Identifying a crystal with a given degree of spin polarisation near the Fermi level among crystals of four elements

We sought to identify which of 14 crystals of four elements has a degree of spin polarisation near the Fermi level of 58 %, to within 3 %, by calculating the degree of spin polarisation near the Fermi level of one candidate at a time with PBEsol in the unnamed code.

For each candidate the mean atomic mass is already available, and the values are listed below.

```
candidate           mean atomic mass (u)
Ba2FeHgS4 (P4/mmm)                  82.4
SmYO2F2 (R3m)                       51.5
ZrRu2PbO6 (P4/mmm)                  59.7
VPb2BiO6 (P4/mmm)                   77.0
CsEuGa4H4 (P2/m)                    56.8
Ca2HfVO6 (P4/mmm)                   40.6
CdCu2SnO4 (P-3m1)                   52.8
Sr2Mn2ZnAs3 (I4mm)                  71.9
Gd2MnCoPb2 (P-4m2)                 140.5
Sr2Mn2ZnSn3 (I4mm)                  88.3
Sr2Mn2ZnBi3 (I4mm)                 122.2
La2TiCoO6 (Fm-3m)                   48.1
Ru2SnPbO6 (P4/mmm)                  62.4
Mn4Co4CN (P4/mmm)                   48.2
```

The selection relied on a trend seen in earlier results for crystals of four elements, in which a higher mean atomic mass usually accompanies a lower degree of spin polarisation near the Fermi level.

The first candidate, Sr2Mn2ZnAs3, gave a degree of spin polarisation near the Fermi level of 45 %.

Since the value was too low, ZrRu2PbO6 was calculated next, its mean atomic mass of 59.7 u being lower. The result was 41 %.

Against expectation, ZrRu2PbO6 took the value further from the target. The mean atomic mass therefore does not determine the outcome on its own, and the search proceeded. To raise the value, a candidate with a lower mean atomic mass was selected. Ca2HfVO6, with 40.6 u, gave 82 %.

Joining the last two results by a straight line gives a mean atomic mass of approximately 51.8 u for the target. The candidate nearest to this, SmYO2F2 (51.5 u), returned 100 %.

The calculation for SmYO2F2 moved the result in the wrong direction, showing that other factors besides the mean atomic mass play a part. The search went on. To lower the value, a candidate with a higher mean atomic mass was selected. CsEuGa4H4, with 56.8 u, gave 60 %.

As the value lies within the tolerance, this is the crystal sought, found after five runs.